Which biaxial strain in the (11-20) plane brings the volume per atom of TiVC2 (R-3m) to 9.78 Å³? We accept results within 0.03 Å³. Each run is done with VASP at the r2SCAN level. The list of possible settings is fixed: -2, -1, 0, +1 and +2 %. Runs at other settings are not possible.

Run 1 is at 0 % and gives 9.50 Å³. The search stands at a value that is too low. It is known that stretching a crystal usually gives it more volume. Following that, the next setting is +1 %. It gives 9.64 Å³.

A linear estimate from the last two points puts the target near +2.0 %. We run +2 %, the closest setting. It gives 9.78 Å³. The result falls within the tolerance. The search is done, with three runs in total.